At which biaxial strain in the (0001) plane does the in-plane stress of CdSe (wurtzite) reach 0.66 GPa? We allow a tolerance of 0.10 GPa and find the answer with PBEsol calculations in VASP 6.6.1. Before we look for an answer, keep in mind that calculations can only be run at a fixed set of settings, namely -1.6, -0.8, +0.8 and +1.6 %.

As a starting point we choose −1.6 %, and the calculation gives −1.36 GPa.

The value so far is too low. We know that more stretching needs more tensile stress, so the next setting should lie on the side this points to. We try +0.8 %, which gives 0.66 GPa. This is within the tolerance, so we stop. In total the search needed two runs.